**Adjusting pressure to reach a set volume per atom for SiSnC3 (R3m)**

The pressure is sought at which SiSnC3 (R3m) has a volume per atom of 10.86 Å³ (tolerance 0.03 Å³). Runs are done with LDA in VASP. No settings other than 0, 4, 8 and 12 GPa can be run.

Starting at 4 GPa, the result is 11.27 Å³.

Status: the value is too high. It is known that pressure lowers the volume per atom. Setting 8 GPa lies on the side this indicates, and its result is 11.06 Å³.

By a linear estimate the target lies at about 11.8 GPa. The nearest setting, 12 GPa, is run next and gives 10.87 Å³.

The search ends here, since the result is close enough to the target. Total: three runs.